The biaxial strain in its plane is sought at which the mean nearest-neighbour distance of WS2 (single layer) reaches 2.3925 Å, within 0.0010 Å. This is answered by calculations with LDA in GPAW 26.7.0. Calculations can be carried out at -1.5, 0, +1.5 and +3 %, and at no other settings.

The first run is made at 0 %. It gives 2.3832 Å. +3 % is chosen next. The reason is that the current value is too low and stretching a crystal usually moves its atoms apart. The run at +3 % gives 2.4031 Å. The last two runs are joined by a straight line. It meets the target at about +1.4 %. At +1.5 %, the nearest setting, 2.3928 Å is found. This lies within the tolerance of the target. The search is finished after three runs.

All runs described above are listed below in the order in which they were made.

| strain (%) | mean nearest-neighbour distance (Å) |
|---|---|
| 0 | 2.3832 |
| 3 | 2.4031 |
| 1.5 | 2.3928 |